Searching over the biaxial strain in the (0001) plane for a wanted density of FeCoSi4 (R-3m)

The density of FeCoSi4 (R-3m) depends on the biaxial strain in the (0001) plane. We look for the biaxial strain in the (0001) plane that gives 4.925 g/cm³, within 0.010 g/cm³. For this we run PBEsol calculations in VASP 6.6.1. Settings in between cannot be run. The allowed settings are -2.4, -1.2, 0, +1.2 and +2.4 %.

A first run at 0 % gives 4.988 g/cm³. So far the result is too high. Since stretching a crystal usually lowers its density, we move to +2.4 %. The result is 4.864 g/cm³. By a straight line through the last two points, the target lies at about +1.2 %. We run at +1.2 %, the nearest setting. This gives 4.929 g/cm³. The result agrees with 4.925 g/cm³ within the tolerance. The search ends after three runs.

The next table collects the runs described so far. They are listed in the order they were made.

| strain (%) | density (g/cm³) |
|---|---|
| 0 | 4.988 |
| 2.4 | 4.864 |
| 1.2 | 4.929 |